Selecting a crystal from crystals that contain silicon by its longitudinal speed of sound

To find the crystal among 11 crystals that contain silicon whose longitudinal speed of sound is 4.6 km/s, within 0.2 km/s, the candidates were calculated one by one with UPET at the PET-MAD-S 1.6 level.

The table below gives the mean nearest-neighbour distance for each candidate, taken from earlier calculations.

```
candidate,mean nearest-neighbour distance (Å)
Si5Sn (P3m1),2.3896
CdSiAs2 (I-42d),2.4381
Ti4AlSiN2 (P-6m2),2.2463
MoSi2C3 (P3m1),1.9033
Nb6SiC2N3 (Amm2),2.2750
Cu2SiSeS2 (Imm2),2.2081
HfSi2Ge2SnN8 (Pm),1.8061
Zr2SiN4 (I-42d),1.8410
HfNbSi (P3m1),2.5717
SiGeC6 (P-4m2),1.7046
HfNbSiC (R3m),2.3458
```

Since earlier results for crystals that contain silicon show that a larger mean nearest-neighbour distance generally comes with a lower longitudinal speed of sound, this was used as a guide in the search.

The first calculation was done for Nb6SiC2N3, and the result is 7.4 km/s.

Since the result is too high, I chose a crystal with a larger mean nearest-neighbour distance next, namely HfNbSi (2.5717 Å), and it gives 4.7 km/s.

As this falls within the allowed deviation from 4.6 km/s, this crystal is the one that was sought, and the search stopped here.